### Searching crystals of two elements for a target density

We now ask which of 13 crystals of two elements has a density of 13.04 g/cm³, within 0.40 g/cm³, calculating the density for one candidate at a time with r2SCAN in VASP 6.6.1. The table below lists the mean atomic mass of every candidate, which is known in advance.

```
candidate           mean atomic mass (u)
NdS (rock salt)                     88.2
MgS (NiAs type)                     28.2
YGa6 (Pm-3m)                        72.5
Pd7W (Fm-3m)                       116.1
BSb (R-3m)                          66.3
GeTe (zinc blende)                 100.1
W2C (Pnnm)                         126.6
LiCd (Fd-3m)                        59.7
HgBi3 (I4/mmm)                     206.9
CaGe2 (rutile)                      61.8
Si11Ge (Cm)                         31.8
Zr3Si2 (P4/mbm)                     66.0
V3Ge (Pm-3n)                        56.4
```

Among crystals of two elements, a higher mean atomic mass has mostly gone together with a higher density in earlier results. We use this trend to decide which candidate to try next.

Beginning with LiCd, we find a density of 5.35 g/cm³.

As the last result is too low, we pick W2C, whose mean atomic mass of 126.6 u is higher, and find 16.84 g/cm³.

The straight line through the two most recent results reaches the target at a mean atomic mass of about 104.5 u. Choosing the nearest remaining crystal, GeTe with 100.1 u, we find 4.41 g/cm³.

By a linear estimate from the last two results, the target should lie at a mean atomic mass of about 118.5 u. The candidate left that comes nearest is Pd7W, with 116.1 u, and its result is 12.91 g/cm³.

That falls within the tolerance, so the search ends here with this crystal after four runs.